### Strain along [100] under uniaxial stress needed for a given effective hole mass in Al3GaO6 (Cm)

This entry records a search for the strain along [100] under uniaxial stress at which Al3GaO6 (Cm) attains an effective hole mass of 4.264 mₑ to within 0.030 mₑ, using PBE in Quantum ESPRESSO 7.5. For this question the available runs cover -1, 0, +1 and +2 % only.

Starting at 0 %, the calculation gives 4.001 mₑ. This is too low, and since a single run does not show which way to go, a second one is made at -1 %, giving 3.596 mₑ. A straight line through the last two runs reaches the target at about +0.6 %. The nearest available setting is +1 %, which gives 4.108 mₑ. A linear estimate from the last two results puts the target near +1.6 %, so the next run is at +2 %, the closest setting available, and gives 4.282 mₑ. The result lies within the allowed deviation from the target, so the search ends after four runs.